Finding the share of Lu replaced by Zr that gives LuAu (CsCl type) the lattice parameter a we want

The question here is simple: which share of Lu replaced by Zr gives LuAu (CsCl type) a lattice parameter a of 3.526 Å, to within 0.001 Å? We answer it step by step with CHGNet 0.3.0 calculations in the chgnet package. Only the following settings are available for the runs: 0, 6.25, 12.5 and 25 %.

At 25 %, the first run comes out at 3.512 Å.

As the first run was made at an end of the range and fell short, there is just one direction left to explore. Trying 12.5 % gives 3.522 Å.

Using a linear estimate based on the last two runs, the target should lie at about 7.5 %. We try 6.25 %, the nearest available setting, which gives 3.528 Å.

Between the neighbouring settings 6.25 % and 12.5 %, the result passes the target of 3.526 Å, yet neither lands within the tolerance. The search therefore ends without a match. The nearest result is 3.528 Å, for 6.25 %, and interpolating in a straight line puts the target at about 8.3 %.